Here we search 14 films with (100) faces for a minimum direct gap of 3.39 eV within 0.10 eV. We run PBEsol calculations in the unnamed code, one candidate after the other.

For each candidate, the mean nearest-neighbour distance is known from previous calculations. We list these values first.

```
candidate,crystal structure,film,mean nearest-neighbour distance (Å)
ScTaO4(100),Cmmm,6.7 Å,1.886
MgZn2Te3(100),Imm2,6.5 Å,2.615
Y10Se2O13(100),–,"11 Å, Se at the surface",2.238
LiGeBO4(100),I-4,9.0 Å,1.568
HfSiO4(100),Pmn2_1,7.5 Å,1.786
Cu2GeSe2S(100),Cmc2_1,11.5 Å,2.268
Al3Ga2Sb5(100),C2,14.5 Å,2.666
CdAg2SiS4(100),I-42m,5.5 Å,2.232
YNbO4(100),P2_1,5.1 Å,1.968
FeAsSe(100),P2_1/c,10.7 Å,2.276
BaSrCa2Sb2O(100),I4mm,4.8 Å,2.688
Sn2Pb3Te4Se(100),I4mm,8.9 Å,2.964
TiWO5(100),Pmn2_1,7.6 Å,1.778
Li2ScInO4(100),I-4m2,10.6 Å,2.100
```

Among films with (100) faces, a larger mean nearest-neighbour distance has mostly gone with a smaller minimum direct gap in earlier results. This tells us where to look first. We start with Sn2Pb3Te4Se(100). Its minimum direct gap is 0.48 eV. We fell short, so next comes YNbO4(100), whose mean nearest-neighbour distance of 1.968 Å is smaller. Its result is 2.88 eV. Fitting a straight line through the last two points, we aim for a mean nearest-neighbour distance of about 1.756 Å. That leads us to TiWO5(100) (1.778 Å), which gives 2.34 eV. With TiWO5(100), the result moved away from the target although the mean nearest-neighbour distance pointed the other way. We take this into account and go on. To bring the result up, we pick a crystal with a smaller mean nearest-neighbour distance, namely LiGeBO4(100) at 1.568 Å. The calculation gives 3.46 eV. This result agrees with 3.39 eV within the tolerance, and the search ends with this crystal after four runs.